Adjusting the biaxial strain in the (11-20) plane to set the effective hole mass of GaSe (P-6m2)

Calculations at the TM level in VASP 6.6.1 were used to locate the biaxial strain in the (11-20) plane at which GaSe (P-6m2) attains an effective hole mass of 0.32 mₑ, to within 0.01 mₑ. All calculations were carried out on structures that had been relaxed beforehand using HSE06+D3. Runs can be carried out only at -2, -1, 0, +1 and +2 %, with no intermediate settings.

A first calculation at +1 % gives a value of 0.37 mₑ.

The result lies above the target. Because the direction of change is not yet known, a second run at -1 % was performed, which gives 0.32 mₑ.

This agrees with the target of 0.32 mₑ within the tolerance, and the search therefore ends here.